The task is to pick, from 11 crystals of four elements, a crystal with a density of 7.2 g/cm³ within 0.1 g/cm³. We calculate the density with LDA in SIESTA 5.4.2, one candidate at a time. Below we list the mean atomic mass of all candidates, which is already known.

| candidate | structure | mean atomic mass (u) |
|---|---|---|
| LiInNCl | R3m | 43 |
| Ta2WMoSe8 | Pmm2 | 106 |
| KNaLi2Te2 | Pmma | 55 |
| Si2Sn2SO7 | Cm | 36 |
| TiMoSeS3 | P3m1 | 53 |
| SrSbNO2 | I4/mcm | 51 |
| Cd5Hg3SeS7 | P3m1 | 92 |
| Ga4In2As5P | Cm | 76 |
| ZnBeTeSe | Pmm2 | 70 |
| CaMg2BiP | P3m1 | 66 |
| Al3GaB2N6 | Cm | 21 |

Earlier results help here. Among crystals of four elements, those whose mean atomic mass is higher mostly have a density that is higher, and this guides the choice.

We begin with Si2Sn2SO7, which gives 4.9 g/cm³.

Being below the target, this points to a higher mean atomic mass, so we try ZnBeTeSe at 70 u. It yields 5.5 g/cm³.

That falls short, so a crystal with a higher mean atomic mass is next. For Cd5Hg3SeS7, with a mean atomic mass of 92 u, we find 6.1 g/cm³.

This is too low, so we turn to a crystal with a higher mean atomic mass: Ta2WMoSe8, with 106 u. It gives 8.7 g/cm³.

Here the search comes to an end without success. According to the guiding rule and the values computed so far, the wanted crystal should have a mean atomic mass from 92 u to 106 u, but no untried candidate lies in that range. The nearest result was that of Cd5Hg3SeS7, 6.1 g/cm³.